Target: a lattice parameter a of 4.1109 Å ± 0.0200 Å for ScAl3 (Cu3Au type). Setting varied: share of Al replaced by In. Method: PBE, run in GPAW. Only the settings 0, 33.3, 66.7, 83.3 and 100 % are available for runs.

A first run at 83.3 % yields 4.4551 Å. Too high. With one run the direction is unknown, so a second run is made at 66.7 %. It gives 4.3838 Å. The last two runs give a linear estimate of about 3 %. At 0 %, the nearest available setting, the result is 4.1062 Å. This lies within the tolerance of the target, so no further run is needed. Total: three runs.